**Finding the share of Se replaced by S that gives TiPtTeSe3 (single layer) a chosen lattice parameter a**

We want to find the share of Se replaced by S at which TiPtTeSe3 (single layer) has a lattice parameter a of 3.609 Å, give or take 0.007 Å. To get there we run PBE calculations in the unnamed plane-wave code. Keep in mind that runs are possible only at 0, 33.3, 66.7 and 100 %, and at no other setting.

At 0 %, our first calculation comes out at 3.686 Å.

Since the first run sat at one end of the range and its value was already too high, there is only one direction left to go. So we move to 33.3 %, which gives 3.645 Å.

A straight line through the two most recent points crosses the target at about 63 %. Running at the nearest setting, 66.7 %, gives 3.606 Å.

This is close enough to 3.609 Å, and we can stop after three runs.